# Matching a wanted change in volume per atom within silver-doped crystals

Candidates: 10 silver-doped crystals. Target change in volume per atom: 1.0 %, within 0.2 %. Method: MACE-MPA-0 in MACE 0.3.16, one candidate at a time. Known values of the distance to the site's neighbours, from earlier calculations, are as follows:

| candidate | crystal structure | defect | mean distance to neighbours (Å) |
|---|---|---|---|
| Mg4SiGeO8 | Ima2 | Ag-doped, cell of 28 atoms | 2.28 |
| HfSiO4 | Cmmm | Ag-doped, cell of 24 atoms | 2.17 |
| MgZnO2 | Pmn2_1 | Ag-doped, cell of 32 atoms | 2.28 |
| AuPt3 | Cmmm | Ag-doped, cell of 32 atoms | 2.83 |
| LiSiNO | Pca2_1 | Ag-doped, cell of 32 atoms | 2.30 |
| In2AuSn2 | C222 | Ag-doped, cell of 30 atoms | 2.93 |
| ZnSnO3 | R3c | Ag-doped, cell of 40 atoms | 2.22 |
| CoNiSn4 | P4/mmm | Ag-doped, cell of 24 atoms | 2.86 |
| WSi2 | I4/mmm | Ag-doped, cell of 27 atoms | 2.67 |
| PdPb2 | I4/mcm | Ag-doped, cell of 24 atoms | 3.06 |

Earlier results cover silver-doped crystals. In these, the change in volume per atom is mostly smaller where the distance to the site's neighbours is larger. The search uses this as a guide. The opening candidate, Ag-doped MgZnO2, yields 2.1 %. That is too high. The next candidate has a larger distance to the site's neighbours: Ag-doped LiSiNO, at 2.30 Å. It gives 4.0 %. Ag-doped LiSiNO breaks the rule of thumb. Its result lies further from the target. So the distance to the site's neighbours is not all that counts. With the result too high, Ag-doped AuPt3 is chosen for its larger distance to the site's neighbours of 2.83 Å. It yields -0.2 %. Fitting a straight line to the last two points gives a distance to the site's neighbours of about 2.68 Å. Ag-doped WSi2, at 2.67 Å, is the nearest match left. It yields 1.1 %. This is the crystal sought. The search ends after four runs.